The aim is to identify, from 15 crystals that contain selenium, a crystal whose band gap equals 0.30 eV with a tolerance of 0.07 eV. Candidates are calculated one after another with rSCAN in VASP 6.6.1. All structures had been optimised with PBEsol before the present calculations. For each candidate, the mean atomic mass is available in advance and is shown below.

```
candidate      structure  mean atomic mass (u)
Cd2SeS              P3m1                    84
ZnHgSeS             P3m1                    94
Sn2Sb2Se5             Cm                    97
GaAgSe2            I-42d                    84
Zn5Se2S3             R3m                    58
GaTlTeSe            Fmmm                   120
NbWSe4              Cmmm                    99
CaMgZn2Sn2Se8         C2                    76
Pd3TeSe5            P31m                    94
Sn2PbTe2Se          P3m1                   130
Mg2Cd4Se3S3         P3m1                    69
Zr2HfTiSe8          Pmm2                    87
Zn3Cd2Se5            R3m                    82
TaNbSe5               Cm                    96
PdPtTe2Se2            P2                   119
```

Earlier results for crystals that contain selenium indicate that those with a higher mean atomic mass mostly have a smaller band gap, and this trend guides the choice of candidates.

1. The first candidate, GaAgSe2, gives a band gap of 0.74 eV.
2. The result is above the target, so ZnHgSeS, with a higher mean atomic mass of 94 u, is calculated next and gives 0.27 eV.

Agreement with 0.30 eV is achieved within the tolerance, identifying this crystal as the one sought.